## Screening of films that contain barium for a target ionisation energy

Which of 11 films that contain barium has an ionisation energy of 4.0 eV within 0.1 eV? Candidates are calculated one after the other with PBE in GPAW.

Values of band gap for each candidate, from earlier calculations, are listed below.

```
candidate	crystal structure	film	band gap (eV)
Ba2LaTaO6(010)	C2/m	9.2 Å	2.047
BaSrZrHfO6(100)	I-4	8.8 Å	3.537
BaPbSeS(11-20)	R3m	4.5 Å	2.397
BaBrCl(100)	P4/nmm	9.9 Å	4.696
BaGeF6(11-20)	R-3m	11.2 Å	5.518
BaCa2F6(010)	Immm	5.8 Å	5.052
BaGa2As2(010)	P2_1/c	15.2 Å	0.537
BaHfBiSb(11-20)	R3m	4.4 Å	0.808
BaSrS2(001)	–	12 Å, Ba at the surface	2.198
BaHCl(100)	P4/nmm	11.1 Å	3.463
BaMgC2O6(11-20)	R-3m	10.2 Å	3.854
```

For films that contain barium, earlier results indicate that a larger band gap mostly goes with a higher ionisation energy. The next candidate is chosen on this basis.

Starting with BaCa2F6(010), the result is 7.0 eV.

Too high. Moving to a smaller band gap, the next run is Ba2LaTaO6(010) (band gap 2.047 eV), with a result of 5.0 eV.

A straight line through the last two results puts the target at a band gap of about 0.545 eV. Of the remaining candidates, BaGa2As2(010) comes nearest (0.537 eV), and it gives 4.1 eV.

With this result the target of 4.0 eV is met. This is the crystal sought.